**Search for a target effective electron mass among crystals that contain oxygen**

The question considered is which of 13 crystals that contain oxygen reaches an effective electron mass of 0.13 mₑ, with a tolerance of 0.02 mₑ. The effective electron mass is computed candidate by candidate, with PBE in GPAW. Prior to these calculations, all structures had been relaxed using PBEsol. The table below lists, for each candidate, the band gap obtained in earlier calculations.

```
candidate      structure  band gap (eV)
HfGeO4            I4_1/a           4.27
Mg3CdSiSnO8          R3m           1.95
Cd2Sb2O7           Fd-3m           0.64
ScZn2GaIn2O8          Pm           1.64
HfSnO4             P-4m2           1.97
Na3LiC2O6             Cm           4.05
Sr2ZrSnO6           P4/m           3.40
YSc2InO6              R3           4.00
MgZn2Cd3O6            Cm           0.53
SiCO4                 C2           4.76
BaSrCd2As4O14         P1           2.66
ZrSnPb2O6          Fm-3m           2.55
In2SiGeO7             Cm           2.57
```

Among crystals that contain oxygen, a larger band gap has mostly gone with a larger effective electron mass in earlier results, and the search uses this as a guide.

For BaSrCd2As4O14, the first crystal calculated, the effective electron mass is 0.38 mₑ.

The value is above the target. Next comes a crystal with a smaller band gap: ZrSnPb2O6, at 2.55 eV. Its result is 0.28 mₑ.

To bring the result down, a crystal with a smaller band gap is chosen, namely HfSnO4 at 1.97 eV, and it yields 0.30 mₑ.

HfSnO4 moved the result away from the target, showing that the band gap is not all that matters. As the result exceeds the target, the next candidate should have a smaller band gap. ScZn2GaIn2O8, with 1.64 eV, yields 0.24 mₑ.

A linear estimate from the last two results places the target near a band gap of 1.03 eV. The closest remaining candidate is Cd2Sb2O7, at 0.64 eV, which yields 0.19 mₑ.

As the result exceeds the target, the next candidate should have a smaller band gap. MgZn2Cd3O6, with 0.53 eV, yields 0.12 mₑ.

MgZn2Cd3O6 gives 0.12 mₑ, which meets the target of 0.13 mₑ, after six runs.